The goal is a volume per atom of 11.56 Å³, within 0.40 Å³. The candidates are 10 crystals that contain hafnium. We compute them one by one using PET-OMAD-S in UPET 0.3.1.

Each candidate comes with a known mean atomic mass. The table shows these values.

\begin{tabular}{lrr}
\hline
candidate & structure & mean atomic mass (u) \\
\hline
HfTi2PbS6 & P4/mmm & 67 \\
HfNiRuSi2 & I-4m2 & 79 \\
ScHfRu2 & P4/mmm & 106 \\
Hf2V2CN3 & C2/m & 64 \\
Hf3W3Bi2 & R32 & 188 \\
ZrHf2BC2 & P3m1 & 81 \\
ZrHfNb3CN4 & Imm2 & 62 \\
Zr2HfTiO8 & Immm & 45 \\
CaLi2HfSn4 & P4/mmm & 88 \\
HfSi3O8 & P2/m & 33 \\
\hline
\end{tabular}

Among crystals that contain hafnium, earlier results link the two properties. A higher mean atomic mass mostly comes with a larger volume per atom. That guides the next choice. The first candidate is HfTi2PbS6. Its volume per atom comes out at 19.37 Å³. Above target. We go to HfSi3O8, with its lower mean atomic mass of 33 u, and get 8.94 Å³. Use the last two results for a linear estimate. It gives a mean atomic mass near 42 u. The best match left is Zr2HfTiO8, at 45 u, which gives 12.01 Å³. Let me write down the range: 33 u to 45 u. That is where the mean atomic mass of the crystal we want should fall, given the rule and the results so far. Next to it go the untried candidates. None of them fits inside the range. The search closes after three runs, with Zr2HfTiO8 nearest at 12.01 Å³.